For 13 crystals that contain barium, the question is which one has an elastic constant C44 of 38.26 GPa within 3.00 GPa. Runs use PBE with the unnamed plane-wave code, one crystal at a time.

The table lists the formation energy of every candidate, taken from earlier calculations.

| candidate | formation energy (eV/atom) |
|---|---|
| BaHfTi2O6 (P4/mmm) | -2.6858 |
| BaBe3O4 (P-62c) | -2.7100 |
| BaHfAl2O6 (P4/mmm) | -2.8144 |
| Ba2TiSnO6 (P4/mmm) | -2.6250 |
| Ba2ScTaO6 (P4/mmm) | -3.1345 |
| BaSrCa2N2Cl2 (R3m) | -1.4536 |
| BaNb2O6 (P-31m) | -2.8700 |
| BaPbO3 (cubic perovskite) | -1.6481 |
| BaSrPb2O6 (P4/mmm) | -1.6074 |
| Ba2ZrSnO6 (P4/mmm) | -2.7365 |
| BaSnTeO2 (P4/mmm) | -1.0898 |
| Ba3ZrNb2O9 (P-3m1) | -2.9803 |
| BaNaTiBiO6 (F-43m) | -2.0376 |

Within crystals that contain barium, earlier data link a higher formation energy with a lower elastic constant C44 in most cases. This guides the choice, and the rule is not applied beyond crystals that contain barium.

BaBe3O4 comes first and gives 55.20 GPa. This is too high, so a crystal with a higher formation energy is next: Ba2TiSnO6, with -2.6250 eV/atom. It gives 101.57 GPa. Contrary to the rule of thumb, Ba2TiSnO6 moves the result away from the target, which shows that the formation energy is not the only factor. The search continues. The next candidate, BaSrCa2N2Cl2, has a higher formation energy of -1.4536 eV/atom and gives 23.78 GPa. Linear estimate: a formation energy of about -1.6716 eV/atom. The nearest remaining candidate, BaPbO3 (-1.6481 eV/atom), gives 51.21 GPa. A straight line through the last two results puts the target at a formation energy of about -1.5563 eV/atom. BaSrPb2O6 comes nearest among those left (-1.6074 eV/atom) and gives 38.29 GPa. With this result the crystal meets the target of 38.26 GPa, after five runs in all.